At which biaxial strain in the (010) plane does the volume per atom of MgZn5O6 (C222) reach 11.890 Å³, within 0.009 Å³? Calculations with PET-OMAD-S in UPET answer this. Only the settings -1.6, -0.8, 0, +0.8 and +1.6 % are available for calculation.

The first run, at 0 %, gives 11.815 Å³. The value so far is too low. Since stretching a crystal usually gives it more volume, the next run moves to +1.6 %, which gives 11.893 Å³.

The value falls inside the tolerance around the target, which ends the search after two runs. Interpolating between the runs, exactly 11.890 Å³ would fall at about +1.538 %.